Adjustment of strain along [100] under uniaxial stress to reach the required band gap of Mg2ZnCdSe4 (Pm)

Objective: find the strain along [100] under uniaxial stress at which the band gap of Mg2ZnCdSe4 (Pm) reaches 1.44 eV, within 0.01 eV. Method: PBE calculations in Quantum ESPRESSO. Only the settings -2, -1, 0, +1 and +2 % can be run.

A first calculation at −1 % returns 1.52 eV. Too high. To establish the direction, the next run is at −2 %, which gives 1.56 eV.

Drawing a straight line through the last two points puts the target near +1.0 %. The run at +1 %, the closest available setting, gives 1.43 eV. This is within tolerance of the target, and the search ends.